MgO (rock salt): finding the share of Mg replaced by Zn that gives the wanted linear thermal expansion coefficient at 300 K

The task: find the share of Mg replaced by Zn at which MgO (rock salt) has a linear thermal expansion coefficient at 300 K of 12.3 ×10⁻⁶/K, within 0.4 ×10⁻⁶/K. We use PET-OMAD-S in UPET for each run. The calculations can be done at 0, 25, 50, 75 and 100 %. No other settings are available.

Our first setting is 75 %. It gives 16.5 ×10⁻⁶/K.

This is above the target. One point alone shows no direction, so we add a run at 100 %. It gives 18.0 ×10⁻⁶/K.

Using a straight line through the last two runs, we expect the target near 5 %. The closest setting is 0 %, and it gives 11.0 ×10⁻⁶/K.

Draw a straight line through the last two results. It hits the target near 19 %. We run at 25 %, the closest setting we have, and get 12.1 ×10⁻⁶/K.

Good, that is within the tolerance. No more runs are needed.